### Which thickness of a film with (100) faces gives SnSiO4 (Pmn2_1) the electron affinity we want?

I want the electron affinity of SnSiO4 (Pmn2_1) to come to 6.903 eV, within 0.040 eV, and I search for the thickness of a film with (100) faces that achieves this with PBE calculations in VASP. You can choose among 4.5, 6, 7.5 and 9 Å, since these are the settings at which runs can be done.

I start at 6 Å and get 6.238 eV. The result falls short of the target, and a single run gives no direction. I therefore try 4.5 Å, which yields 6.878 eV. This is within the tolerance of the target, so I stop here after two runs.